This search determines the pressure that brings the density of CuI (zinc blende) to 6.6 g/cm³, within 0.1 g/cm³. Calculations use SCAN and are performed in GPAW 26.7.0. Runs are available only at the following settings: 0, 2, 4 and 8 GPa.

Starting at 0 GPa, the result is 5.8 g/cm³. Because pressure raises the density, and the value obtained so far is too low, the search moves to 2 GPa. This run gives 6.0 g/cm³. Assuming a linear dependence between the last two runs gives 8.0 GPa. The closest setting available, 8 GPa, yields 6.6 g/cm³. The result agrees with the target of 6.6 g/cm³ within the tolerance. The search is complete after three runs.

The table records each run in the sequence in which it was performed.

<table>
<tr><th>pressure (GPa)</th><th>density (g/cm³)</th></tr>
<tr><td>0</td><td>5.8</td></tr>
<tr><td>2</td><td>6.0</td></tr>
<tr><td>8</td><td>6.6</td></tr>
</table>